## Which of the crystals of space group P-3m1 has the c-axis product of resistivity and mean free path we want

We have 11 crystals of space group P-3m1 and want the one whose c-axis product of resistivity and mean free path is 14.1 ×10⁻¹⁶ Ω m², within 1.0 ×10⁻¹⁶ Ω m². Each candidate gets its own PBEsol calculation in the unnamed plane-wave code, one after another.

Each candidate's volume per atom is already known from earlier calculations, and the table below lists them:

| candidate | volume per atom (Å³) |
|---|---|
| NiAuSn2 | 19.22 |
| SrAl2Ga2 | 23.48 |
| WMo2 | 15.44 |
| AlGa2Co2 | 13.24 |
| HfTa2C3 | 11.32 |
| NiCuSn2 | 17.43 |
| Lu3Sb2S | 24.06 |
| AuPdSn2 | 20.91 |
| LiTiSe2 | 17.66 |
| HfTi2C2N | 10.48 |
| NiAgSn2 | 19.32 |

What guides the choice is a trend in earlier results for crystals of space group P-3m1: where the volume per atom is larger, the c-axis product of resistivity and mean free path is mostly larger too. The first calculation is for NiAgSn2, and the result is 15.7 ×10⁻¹⁶ Ω m². The value lies above the target. A crystal with a smaller volume per atom should help, so LiTiSe2 (17.66 Å³) is next, giving 40.1 ×10⁻¹⁶ Ω m². Contrary to the rule of thumb, LiTiSe2 ends up further from the target. Clearly more than the volume per atom matters, but the search continues. We're above the target, so we pick HfTi2C2N, whose volume per atom of 10.48 Å³ is smaller. That gives 14.8 ×10⁻¹⁶ Ω m². So this is the crystal we were looking for.